At which biaxial strain in the (001) plane does the minimum direct gap of ZrHfO4 (P-4m2) reach 4.192 eV, within 0.010 eV? We answer this with calculations using PBE in CP2K. Runs are available at 0, +0.5, +1 and +1.5 % and at no other settings.

The first run, at 0 %, gives 4.345 eV.

The value from the first run, made at the end of the range, is too high. The remaining settings all lie on one side, so +1 % comes next. It yields 4.198 eV.

This result is close enough to the target, so the search stops after two runs.